## Biaxial strain in the (010) plane and the density of MnFe2 (C2/m)

PBEsol calculations in VASP 6.6.1 locate the biaxial strain in the (010) plane that gives MnFe2 (C2/m) a density of 9.156 g/cm³, within 0.010 g/cm³. We can run calculations only at -2.4, -1.6, -0.8 and 0 %.

At 0 %, the first run yields 8.911 g/cm³.

The current result is too low, and stretching a crystal usually lowers its density. The search therefore tries -0.8 % next and obtains 8.985 g/cm³.

A straight line through the last two runs reaches the target at about -2.65 %. The nearest available setting is -2.4 %, which gives 9.154 g/cm³.

This is close enough to 9.156 g/cm³ to meet the tolerance, so no further runs follow.